## On the biaxial strain in the (001) plane required for a given density in TiAl6W (P4/mmm)

The aim is to find the biaxial strain in the (001) plane at which TiAl6W (P4/mmm) has a density of 5.35 g/cm³, to within 0.01 g/cm³. Calculations were carried out with PBE in GPAW 26.7.0. Only the following settings can be computed: -2.4, -1.6, -0.8 and 0 %.

Starting at 0 %, the calculation returns 5.28 g/cm³. The result up to this point is too low. Given that stretching a crystal usually lowers its density, the setting −1.6 % is taken next, and it gives 5.42 g/cm³.

A straight line through the last two runs reaches the target at about −0.80 %. The nearest available setting, −0.8 %, gives 5.35 g/cm³. This result is close enough to the target, within the stated tolerance, and the search ends at this point.